Objective: find the pressure at which the minimum direct gap of SiGe7 (Cm) reaches 0.33 eV, within 0.01 eV. Method: r2SCAN calculations in VASP. Calculations can be carried out for 0, 1, 2 and 4 GPa only, and at no other setting.

Starting at 0 GPa, the calculation gives 0.19 eV. Result of the first run, made at an extreme setting: too low. This leaves settings on one side only. 2 GPa is run next and gives 0.27 eV.

From a straight line through the two latest results, the target falls at roughly 3.5 GPa. The closest available setting is 4 GPa. It yields 0.33 eV. The target of 0.33 eV is met within tolerance, and the search stops here.